# A search among crystals that contain tungsten for a given density of states near the Fermi level

Which of 13 crystals that contain tungsten has a density of states near the Fermi level of 0.36 states/eV per atom, within 0.05 states/eV per atom? The density of states near the Fermi level is calculated for one candidate at a time, with PBE in Quantum ESPRESSO 7.5. All structures come from an earlier relaxation with r2SCAN. The table below gives the mean atomic mass of each candidate, which is already known.

```
candidate         mean atomic mass (u)
TiW (P3m1)                         116
CuW (P4/nmm)                       124
Nb3WC2N2 (Pm)                       64
ZrWC2 (P-6m2)                       75
Ru3W (R-3m)                        122
NbW (P4/nmm)                       138
ZrHf2WC4 (C2/m)                     85
TiW (CsCl type)                    116
HfWN2 (P-6m2)                       98
Al5RuW2 (P4/mmm)                    75
NbWCN (Pmma)                        76
TiW (R-3m)                         116
WMo3 (R-3m)                        118
```

Earlier results for crystals that contain tungsten show a trend. Those with a higher mean atomic mass mostly have a higher density of states near the Fermi level. We use this to guide the choice.

First, TiW (R-3m) is calculated. The result is 1.50 states/eV per atom. This is too high, so the next candidate has a lower mean atomic mass: Nb3WC2N2, with 64 u. It gives 0.38 states/eV per atom. This matches the target of 0.36 states/eV per atom. The search stops with this crystal.